## Candidates among crystals with the wurtzite structure for a chosen band gap

Among 12 crystals with the wurtzite structure, one with a band gap of 2.511 eV (tolerance 0.200 eV) is sought. The band gap is calculated candidate by candidate using GLLB-SC in GPAW 26.7.0. Before these calculations, the structures had been relaxed using PBEsol. The table below gives the known mean atomic mass of every candidate.

```
candidate,mean atomic mass (u)
GaP,50.35
AgH,54.44
GeC,42.32
AgBr,93.89
BN,12.41
AgCl,71.66
SiC,20.05
CdSe,95.69
LiBr,43.42
BeTe,68.31
ZnSe,72.18
BP,20.89
```

For crystals with the wurtzite structure, previous results suggest that the band gap is mostly smaller when the mean atomic mass is higher, and the candidates are chosen with this in mind.

Starting with CdSe, the result is 1.520 eV. The result falls short of the target, so a crystal with a lower mean atomic mass is needed. ZnSe, with 72.18 u, gives 2.413 eV. That matches the target of 2.511 eV, and the search stops after two runs.